The task was to find a crystal with a bulk modulus of 251 GPa, within 8 GPa, among 16 crystals that contain niobium. Calculations used SevenNet-l3i5 in SevenNet 0.13.0, one crystal after another.

Earlier work had computed the volume per atom for all candidates. The values follow.

```
candidate   structure  volume per atom (Å³)
Ba3TiNb2O9      P-3m1                 13.96
Ti2Nb3VN6        P3m1                 10.18
Nb3Ga2W3          R32                 16.58
Nb2Al3C4     P6_3/mmc                 11.40
HfNb2V2N5        I4mm                 10.52
HfNbO4          I-4m2                 13.98
ZrNbO4         Pmn2_1                 12.83
TaNb3Co8          R3m                 12.77
HfTi4NbN6        P3m1                 10.20
LaScNb2O8          C2                 12.84
HfNbCN             C2                 11.70
TaNbVC3          I4mm                 10.73
TiNbVN3          Imm2                  9.80
HfNbSiC           R3m                 14.87
Nb2GeC           P3m1                 17.13
NbMo3CN3         P3m1                 10.56
```

The choice followed earlier results for crystals that contain niobium. In these, the bulk modulus was mostly lower where the volume per atom was larger. First came LaScNb2O8. Its bulk modulus was 129 GPa. This was too low. We picked TiNbVN3, with a smaller volume per atom of 9.80 Å³. The result was 319 GPa. A linear estimate placed the target at a volume per atom of about 10.89 Å³. Among the remaining crystals, TaNbVC3 was closest at 10.73 Å³. It came out at 339 GPa. TaNbVC3 moved the result away from the target, contrary to the rule. Other things besides volume per atom mattered. The search went on. Since the result exceeds the target, we turn to a larger volume per atom and take TaNb3Co8, with 12.77 Å³, which gives 226 GPa. That was too low. So a crystal with a smaller volume per atom came next: HfNbCN, with 11.70 Å³. It gave 252 GPa. The crystal matched the target. We stopped here.